## On the choice of pressure for a given volume per atom of CsKCl2 (R-3m)

The aim is to find the pressure at which the volume per atom of CsKCl2 (R-3m) reaches 30.2 Å³, within 0.4 Å³. This is determined by a series of PBEsol calculations in VASP 6.6.1. Calculations are available only at the following settings: 0, 2, 4 and 6 GPa.

A first calculation is made at 0 GPa and returns 35.5 Å³. The result up to this point is too high. Given that pressure lowers the volume per atom, the setting 2 GPa is examined next. It gives 32.2 Å³.

A linear estimate from the last two runs places the target near 3.2 GPa. The closest setting available is 4 GPa, which yields 30.1 Å³. This agrees with the target of 30.2 Å³ within the tolerance, and the search ends after three runs.